We sought which of 10 crystals of two elements has a Young's modulus of 87.70 GPa, within 2.00 GPa, calculating the Young's modulus one candidate at a time with PBE+D3(BJ) in VASP.

The volume per atom of each candidate is known from earlier calculations and is listed in the following table.

```
candidate    structure  volume per atom (Å³)
In2S3            P-3m1                  22.5
ZnSe            P6_222                  20.4
CdSe       zinc blende                  28.7
La3Pb       Cu3Au type                  31.3
LaAs         rock salt                  28.7
La2Se3            R-3m                  31.9
Sb2Te3            Pnma                  31.6
In2S3             R-3m                  22.1
As2S3             C2/m                  20.5
VBr2         CdI2 type                  24.9
```

In earlier results for crystals of two elements, crystals with a larger volume per atom mostly had a lower Young's modulus, which guides the selection here.

1. For the first candidate, La3Pb, the calculation gives 62.35 GPa.
2. With the result below the target, we turned to VBr2, whose volume per atom of 24.9 Å³ is smaller, and found 35.02 GPa.
3. The result for VBr2 runs counter to the rule of thumb and lies further from the target, so the volume per atom does not settle the matter by itself. As the result is too low, ZnSe was taken next because of its smaller volume per atom, 20.4 Å³, and it gives 87.41 GPa.

Since this lies within the tolerance, this crystal is the one that was looked for, and three runs were needed in all.